The question here is which of 13 crystals of space group Cm has a minimum direct gap of 4.686 eV, within 0.100 eV. We calculate the minimum direct gap for one candidate at a time with r2SCAN in VASP 6.6.1. The crystal structures had been relaxed with PBEsol before these calculations.

The mean atomic mass is already known for every candidate, as listed below.

```
candidate       mean atomic mass (u)
ZnCd3Te4                         114
Ga2InN3                           49
AlGaTe3                           96
Sc3AlInN5                         35
Al5In3Bi2Sb4P2                    90
HfGe3O8                           44
ScIn3N4                           56
Y2Al3BN6                          29
Hg4Te2SeS                        146
ScAl7N8                           22
Rb2BrClO6                         38
MgZnSi2O6                         24
Si3GeC4                           26
```

For crystals of space group Cm, earlier results suggest that the mean atomic mass and the minimum direct gap tend to move in opposite directions: a higher mean atomic mass mostly means a smaller minimum direct gap. That guides which candidate to try. First up is Al5In3Bi2Sb4P2, with a minimum direct gap of 0.247 eV. Too low, so the next candidate should have a lower mean atomic mass. We take ScAl7N8 (22 u) and get 4.644 eV. This is close enough to the target of 4.686 eV, so the search ends with this crystal after two runs.